For ReMoS4 (C2/m), the strain along [001] under uniaxial stress is sought at which the transverse strain equals -0.181 %, with a tolerance of 0.040 %. The values are obtained from calculations with r2SCAN+D3(BJ) in VASP. The set of permitted settings comprises -2, -1, +1 and +2 % and nothing beyond these.

At +2 %, the first run produces a value of -0.416 %. The result so far is too low. The relation that a crystal that is stretched in one direction usually shrinks across it determines the side on which the search continues, and the calculation at -1 % yields 0.216 %. A linear estimate based on the last two results places the target near +0.9 %. The run is therefore made at +1 %, the closest available setting, and yields -0.204 %. This agrees with the target within the tolerance, so no further calculation is required.